# Finding the biaxial strain in the (0001) plane at which NaNbN2 (R-3m) reaches a target volume per atom

To determine at which biaxial strain in the (0001) plane the volume per atom of NaNbN2 (R-3m) comes to 12.076 Å³ (within 0.030 Å³), we performed a series of PET-MAD-S 1.6 calculations with UPET. Runs can be carried out only at 0, +1, +2 and +3 %, with no intermediate settings.

The first run, at +3 %, gives 12.450 Å³.

So far the value is too high. It is known that stretching a crystal usually gives it more volume, and the search therefore continues with +1 %, for which we obtain 12.068 Å³. The result lies close enough to 12.076 Å³ to fall within the tolerance, and no further runs are needed.